## Looking through crystals of space group P3m1 for the right minimum direct gap

The search ran over 11 crystals of space group P3m1, looking for a minimum direct gap of 0.695 eV within 0.060 eV. Candidates were calculated one after another with PBEsol+D3 in SIESTA. Here is the formation energy for each candidate, as known from earlier calculations.

\begin{tabular}{lr}
\hline
candidate & formation energy (eV/atom) \\
\hline
CdHgSeS & -0.470 \\
Ga4TeSe2S & -0.528 \\
MgCd3Se2S2 & -0.807 \\
Ga2In2Se3S & -0.557 \\
Al3SbAsP & -0.318 \\
MgZnCdS3 & -1.004 \\
Ga4Te2SeS & -0.444 \\
Ga2TeSe & -0.428 \\
GaIn3Se4 & -0.521 \\
MgZn3Se2S2 & -0.898 \\
Mg2Zn3CdO6 & -1.946 \\
\hline
\end{tabular}

Earlier work on crystals of space group P3m1 had shown that a higher formation energy mostly meant a smaller minimum direct gap, so we chose accordingly.

The search began with MgZnCdS3, at 1.873 eV. It was too high, so we went for a crystal with a higher formation energy. That was Al3SbAsP, at −0.318 eV/atom, and it came out at 0.693 eV. That matched the target of 0.695 eV, and the search ended after two runs.